We search 14 crystals that contain lanthanum for one with a maximum zone-centre phonon frequency without LO shift of 424.4 cm⁻¹, give or take 20.0 cm⁻¹, running SevenNet-l3i5 in SevenNet for one candidate at a time. For guidance we list the known mean atomic mass of each candidate:

| candidate | structure | mean atomic mass (u) |
|---|---|---|
| La2AsO2 | I4/mmm | 76.9 |
| LaSc2AlO6 | P3m1 | 35.2 |
| La4N2O3 | Pnnm | 70.2 |
| La2ScAlO6 | R-3 | 44.6 |
| La2TiVS6 | Fm-3m | 56.9 |
| LaGa2BiO6 | I-42m | 58.3 |
| LaScAlInO6 | I-4 | 42.2 |
| La2MnSiO6 | P-1 | 45.7 |
| LaScGa2O6 | I-42m | 41.9 |
| KLaHf2Se6 | P4/mmm | 100.9 |
| CaLaAlO4 | I4mm | 38.6 |
| LaAl2SbO6 | I-42m | 41.1 |
| CsLaZr2O6 | Amm2 | 55.0 |
| LaCeTa2S2 | P4mm | 117.5 |

The choice follows a trend from earlier results: in crystals that contain lanthanum, the mean atomic mass and maximum zone-centre phonon frequency without LO shift mostly move in opposite directions, so a higher mean atomic mass points to a lower maximum zone-centre phonon frequency without LO shift.

Starting candidate CsLaZr2O6. Result: 689.3 cm⁻¹. The result lies above the target. Next is KLaHf2Se6, whose mean atomic mass is higher (100.9 u), and it yields 266.6 cm⁻¹. From the last two results, a straight line places the target at a mean atomic mass of about 83.8 u. La2AsO2, with 76.9 u, lies closest and yields 455.4 cm⁻¹. End of search: three runs give no match. Going by the rule and the results, the wanted crystal needs a mean atomic mass from 76.9 u to 100.9 u. The remaining candidates all lie outside that window, and La2AsO2 comes closest with 455.4 cm⁻¹.